For TiSnPb2O6 (Pmm2), the biaxial strain in the (100) plane giving a minimum direct gap of 1.78 eV within 0.01 eV is located with PBE calculations in VASP. Only -1.5, -0.75, 0, +0.75 and +1.5 % are supported as settings for new runs.

The first run, at 0 %, gives 1.89 eV. Since the result is too high and one run does not show the direction, +0.75 % is tried next. The result is 1.84 eV.

A linear estimate from the last two runs puts the target near +1.65 %. At +1.5 %, the closest setting available, 1.78 eV is obtained. The target of 1.78 eV is thus met within the tolerance, and the search is concluded after three runs.